To find an ionisation energy of 7.15 eV, within 0.10 eV, among 11 films with (10-10) faces, I ran PBEsol calculations in SIESTA 5.4.2 for one candidate after another. Before these calculations, the structures were relaxed with a different method, PBE. The band gap of each candidate is known from earlier calculations and is listed below.

| candidate | crystal structure | film | band gap (eV) |
|---|---|---|---|
| BN(10-10) | wurtzite | 11.1 Å | 3.75 |
| SiC(10-10) | P6_3mc | 5.4 Å, H-capped | 3.08 |
| ScAl3O6(10-10) | P-3m1 | 5.4 Å | 3.02 |
| Rb2SnF6(10-10) | P-3m1 | 16.1 Å | 4.91 |
| Sc2AlN3(10-10) | – | 8 Å, Sc at the surface | 0.72 |
| ScAlN2(10-10) | R-3m | 5.3 Å | 0.75 |
| Sn2PbS3(10-10) | P-3m1 | 14.5 Å | 0.69 |
| Mg2CdO3(10-10) | P-3m1 | 5.4 Å | 0.20 |
| Y2Sc4Al3N9(10-10) | – | 8 Å, Y at the surface | 0.40 |
| CdTe(10-10) | P3_221 | 5.3 Å | 1.06 |
| NbGaC2(10-10) | P6_3mc | 11.9 Å | 0.29 |

Among films with (10-10) faces, a larger band gap has generally gone together with a higher ionisation energy in earlier results. The selection here is guided accordingly. For the first candidate, ScAlN2(10-10), the ionisation energy comes out as 4.48 eV. That is too low, so the next candidate should have a larger band gap: BN(10-10), at 3.75 eV. It gave 6.47 eV. Draw a straight line through the last two points. It reaches the target at a band gap of roughly 4.78 eV. Rb2SnF6(10-10), at 4.91 eV, is the closest match left. It gives 7.14 eV. This is the crystal in question, and the search ends after three runs.